The strain along [100] under uniaxial stress at which the volume per atom of MgZnGeO4 (Imma) reaches 10.870 Å³, within 0.010 Å³, is sought by calculations with MACE-MPA-0 in MACE. Calculations are available for -2, -1, 0, +1 and +2 % only.

The search is started at +1 %, which gives 11.033 Å³.

It is known that stretching a crystal usually gives it more volume. As the current value is too high, -1 % is run next and gives 10.929 Å³.

The target is estimated at about -2.1 % by a straight line through the last two points. A run at -2 %, the nearest available setting, gives 10.875 Å³.

The target is thus met within the tolerance after three runs.

All runs described above are listed below in the order in which they were made.

```
strain (%)  volume per atom (Å³)
1                         11.033
-1                        10.929
-2                        10.875
```